**Share of Ta replaced by V as a control on the lattice parameter a of TaS2 (single layer)**

Which share of Ta replaced by V gives TaS2 (single layer) a lattice parameter a of 3.3064 Å, within 0.0080 Å, is the question here, and calculations with SevenNet-0 in SevenNet 0.13.0 settle it. We restrict the runs to 0, 33.3, 66.7 and 100 %, and no intermediate settings are computed.

We begin at 66.7 % and obtain 3.2534 Å.

We need a second point to find the direction, as the result is too low. At 33.3 %, the calculation yields 3.3091 Å.

This is within the tolerance of the target value, so the search ends.